Ionisation energy across films with (100) faces

Question: which of 12 films with (100) faces has an ionisation energy of 7.1 eV, within 0.2 eV? We calculate the ionisation energy one candidate at a time, using PBEsol in SIESTA.

The table below shows the mean nearest-neighbour distance for each candidate. These values come from earlier calculations.

| candidate | crystal structure | film | mean nearest-neighbour distance (Å) |
|---|---|---|---|
| Hf3Ti2O10(100) | – | 9 Å, Ti at the surface | 1.98 |
| Mg5Te2S3(100) | I-4m2 | 8.6 Å | 2.53 |
| Hf3Sn2O10(100) | – | 9 Å, Sn at the surface | 2.09 |
| In2BAsP2(100) | I-4m2 | 3.8 Å | 2.24 |
| MgF2(100) | rutile | 6.9 Å | 1.96 |
| ZrO2(100) | P4_2/nmc | 9.0 Å | 2.06 |
| Ga2O3(100) | C2/m | 6.0 Å | 1.88 |
| KIO3(100) | P2_1/m | 8.3 Å | 2.04 |
| MgZnF4(100) | P-42_1m | 9.5 Å | 1.98 |
| ZrHfO4(100) | I-4m2 | 4.0 Å | 1.99 |
| CsCuO(100) | Cmcm | 5.9 Å | 2.15 |
| K2Na3Cl5(100) | I4/mmm | 6.3 Å | 2.84 |

For films with (100) faces, earlier results link mean nearest-neighbour distance and ionisation energy. As the mean nearest-neighbour distance rises, the ionisation energy usually falls. The choice follows that link.

The first candidate is Hf3Ti2O10(100). Its ionisation energy comes out as 5.7 eV.

The result is below the target. The next candidate should have a smaller mean nearest-neighbour distance. We take Ga2O3(100), whose mean nearest-neighbour distance is 1.88 Å, and get 7.1 eV.

This crystal meets the target of 7.1 eV within the tolerance. We stop here, after two runs.